The aim is to find, among 13 crystals that contain boron, a crystal whose volume per atom is 14.8 Å³, to within 0.5 Å³. Candidates are calculated one after the other using PET-OMat-S in UPET. To guide the choice, the mean atomic mass is known for all candidates:

```
candidate  structure  mean atomic mass (u)
Sc3TlB         Pm-3m                 70.01
MnCoB4          Pmm2                 26.19
InB5As6           Pm                 51.53
Fe2NiPtB2       Fmm2                 64.51
GaB5As6           Cm                 47.78
Co3B           P-3m1                 46.90
LiPt3B        P6/mmm                120.60
Al2B3As5         R3m                 46.10
Ni5B          I4/mmm                 50.71
B3SbAsP           Cm                 43.35
VMnB2           Amm2                 31.88
NiB             Cmcm                 34.75
GaB3Sb4         Amm2                 73.65
```

In earlier results for crystals that contain boron, the ones with a higher mean atomic mass mostly had a larger volume per atom as well. This serves as a guide for the search. Starting with GaB3Sb4, the calculation gives 21.1 Å³. Since the result is above the target, a crystal with a lower mean atomic mass comes next. Al2B3As5, at 46.10 u, gives 17.6 Å³. That is too high, so the next candidate has a lower mean atomic mass: VMnB2, with 31.88 u. It gives 8.7 Å³. Drawing a straight line through the two latest results, the target should lie near a mean atomic mass of 41.63 u. The closest remaining candidate is B3SbAsP (43.35 u), which yields 14.5 Å³. That matches 14.8 Å³ within the tolerance, so this crystal is the one sought, found after four runs.